Here we search 10 crystals of three elements for one with a maximum zone-centre phonon frequency without LO shift of 418.28 cm⁻¹, with a tolerance of 20.00 cm⁻¹. Each step is a PET-OMAD-S calculation in UPET for a single candidate. Earlier calculations give the mean nearest-neighbour distance for every candidate, as shown in the following table.

| candidate | mean nearest-neighbour distance (Å) |
|---|---|
| AlCuAg (Imma) | 2.5765 |
| Rb6BrCl5 (Cmmm) | 3.3757 |
| LiAl2Cu (Heusler) | 2.5892 |
| Ta3VO10 (Amm2) | 1.8219 |
| GeSn4Te5 (I4) | 2.9913 |
| Lu3ZrP4 (Pm-3m) | 2.6878 |
| TiWO4 (Pmmm) | 1.9618 |
| Al5SbAs4 (R3m) | 2.4751 |
| WMo3Si8 (Immm) | 2.5900 |
| TiAlGa (I4_1md) | 2.6722 |

Earlier results tell us something helpful about crystals of three elements: those with a larger mean nearest-neighbour distance mostly have a lower maximum zone-centre phonon frequency without LO shift. We let this guide the search.

To begin, we take AlCuAg, which gives 475.18 cm⁻¹. We are above the target, so we go to TiAlGa, whose mean nearest-neighbour distance of 2.6722 Å is larger. This gives 342.62 cm⁻¹. A linear estimate from the last two results suggests a mean nearest-neighbour distance of about 2.6176 Å. Among the crystals still left, WMo3Si8 is nearest, at 2.5900 Å. Its result is 417.11 cm⁻¹. We are now close enough to the target of 418.28 cm⁻¹, and this crystal is the one we wanted.